# Minimum direct gap among crystals that contain aluminium

We seek, among 8 crystals that contain aluminium, a crystal whose minimum direct gap is 1.3 eV to within 0.1 eV. Each candidate is calculated in turn using PBE in GPAW. Earlier calculations give the following values of mean nearest-neighbour distance for the candidates.

```json
[
  {"candidate": "ScAl2GaN4 (P4mm)", "mean nearest-neighbour distance (Å)": 2.030},
  {"candidate": "Al2SbAs (P3m1)", "mean nearest-neighbour distance (Å)": 2.544},
  {"candidate": "AlBN2 (R3m)", "mean nearest-neighbour distance (Å)": 1.650},
  {"candidate": "SrZrAl6O12 (C2)", "mean nearest-neighbour distance (Å)": 1.815},
  {"candidate": "InAlN2 (I-42d)", "mean nearest-neighbour distance (Å)": 1.982},
  {"candidate": "AlTlH4 (I-4m2)", "mean nearest-neighbour distance (Å)": 1.834},
  {"candidate": "AlGa3AsP3 (R3m)", "mean nearest-neighbour distance (Å)": 2.408},
  {"candidate": "AlGaIn2P4 (Pm)", "mean nearest-neighbour distance (Å)": 2.437}
]
```

The choice is guided by a trend seen in earlier results for crystals that contain aluminium: a larger mean nearest-neighbour distance mostly comes with a smaller minimum direct gap.

1. We begin with AlBN2 and obtain 4.0 eV.
2. This result is too high. A crystal with a larger mean nearest-neighbour distance is tried next. That is AlGa3AsP3, with a mean nearest-neighbour distance of 2.408 Å. It gives 1.4 eV.

This is the required crystal. The search took two runs.